Among 9 crystals that contain lutetium, we seek one whose band gap is 2.9 eV, to within 0.2 eV. Runs in FLEUR with LDA give the band gap candidate by candidate. The geometries are those relaxed beforehand with PBEsol. For every candidate, the mean atomic mass is known in advance:

| candidate | structure | mean atomic mass (u) |
|---|---|---|
| LuVCd | I4mm | 112.77 |
| LuYO3 | Pnma | 62.37 |
| Lu2ScInN4 | I-4m2 | 70.72 |
| LuRu | CsCl type | 138.02 |
| LuAlO3 | P2_1/m | 49.99 |
| LuGa2InO6 | P-3m1 | 52.52 |
| LuAu | CsCl type | 185.97 |
| LuYO3 | P2_1/m | 62.37 |
| LaLuO3 | P2_1/m | 72.38 |

For crystals that contain lutetium, earlier results link a higher mean atomic mass to a smaller band gap in most cases. The search uses this to pick candidates.

The search begins with LuYO3 (Pnma), whose band gap is 4.2 eV. That is too high, so the next candidate has a higher mean atomic mass: LuVCd, at 112.77 u. It gives 0.0 eV. A linear estimate points to a mean atomic mass of roughly 77.97 u. The closest remaining candidate is LaLuO3, with 72.38 u. It yields 3.8 eV. After three runs, no candidate remains in the expected range. Judging by the results and the rule behind the search, the wanted crystal should have a mean atomic mass between 72.38 u and 112.77 u. No untried crystal lies there. The closest result comes from LaLuO3, with 3.8 eV.